**Matching a wanted mean nearest-neighbour distance across crystals that contain selenium**

Goal: a mean nearest-neighbour distance of 2.740 Å, within 0.010 Å, among 11 crystals that contain selenium. Candidates are calculated singly with rev-vdW-DF2 in VASP 6.6.1.

The following table gives the known mean atomic mass for every candidate.

```
candidate         mean atomic mass (u)
Zr2WSnSe8 (P3m1)                 93.06
VCrSe2S2 (P3m1)                  54.17
SeS2 (C2)                        47.70
HgPbSe2 (R3m)                   141.43
Ta2W2Se7S (P3m1)                109.54
W3MoSe4S4 (Pmm2)                 90.97
GaSbTeSe2 (Cm)                   95.41
Ge5Se7S3 (P3m1)                  67.48
CdPbSe2 (P-6m2)                 119.39
MoSe2 (R3m)                      84.63
PtMoSe4 (P-3m1)                 101.15
```

Guide for the search: in earlier results for crystals that contain selenium, a higher mean atomic mass mostly came with a larger mean nearest-neighbour distance.

The calculation for Ge5Se7S3, the first candidate, gives 2.533 Å. This is too low, so the next candidate has a higher mean atomic mass: PtMoSe4, at 101.15 u. It gives 2.546 Å. Too low, so we move to a higher mean atomic mass. For CdPbSe2, with 119.39 u, the result is 2.726 Å. Below the target: the next choice is HgPbSe2, with a higher mean atomic mass of 141.43 u, giving 2.737 Å. That meets the tolerance. The search ends here after four runs.